The formation energy of LaLuS3 (Pnma) as we varied the share of La replaced by Sc

We wanted to find the share of La replaced by Sc at which LaLuS3 (Pnma) had a formation energy of −1.9227 eV/atom, give or take 0.0070 eV/atom. For that we ran PET-OMAD-S in UPET. Only the settings 0, 25, 50, 75 and 100 % are admissible for the calculations.

The first run, at 50 %, gave −1.8933 eV/atom. The value so far was too high. One point could not tell us the direction, so a second run at 0 % was needed, and it gave −1.9605 eV/atom. From the last two runs, a linear estimate gave about 28 %. We could not run exactly there, so we took 25 % and got −1.9205 eV/atom. This result was close enough to the target of −1.9227 eV/atom, and the search ended after three runs.